### Search over share of Ag replaced by Au for a target volume per atom in InAg6Sn (P4/mmm)

Using UPET with PET-MAD-S 1.6, we locate the share of Ag replaced by Au at which InAg6Sn (P4/mmm) reaches a volume per atom of 18.702 Å³ to within 0.008 Å³. The available settings are limited to 0, 16.7, 41.7, 91.7 and 100 %.

We start at 91.7 % and obtain 18.857 Å³. This is too high, and a single run does not show which way to go, so we add a run at 16.7 %. It gives 18.726 Å³. A straight line through the last two runs reaches the target at about 3.0 %. The nearest available setting is 0 %, which gives 18.706 Å³. This lies within the tolerance of the target, and the search ends here.